Task: find the pressure at which the density of H4CSN2 (Pnma) reaches 1.89 g/cm³, within 0.02 g/cm³. Calculations with rVV10 in the unnamed code. Runs are available only at 0, 2, 4, 6 and 8 GPa.

Start at 0 GPa. Result: 1.50 g/cm³. Because pressure raises the density, a value that is too low calls for a step toward 2 GPa. Run at 2 GPa: 1.67 g/cm³. A line through the last two results gives about 4.6 GPa. Nearest setting is 4 GPa, result 1.79 g/cm³. From a linear fit to the last two runs, target near 5.7 GPa. Closest setting 6 GPa gives 1.88 g/cm³. At 6 GPa: 1.88 g/cm³. Meets 1.89 g/cm³. Search closed after four runs.